### Dependence of the density of TiSi (Cmmm) on biaxial strain in the (001) plane

This section determines the biaxial strain in the (001) plane required for TiSi (Cmmm) to reach a density of 4.41 g/cm³ within 0.01 g/cm³. All runs were performed in VASP at the LDA level. Runs can be carried out at -1.5, 0, +1.5 and +3 % and at no other settings.

An initial calculation at 0 % resulted in 4.57 g/cm³.

It is known that stretching a crystal usually lowers its density. Because the current value is too high, +3 % was chosen next, and it yielded 4.42 g/cm³.

This is within the tolerance of the target, and the search was ended after two runs.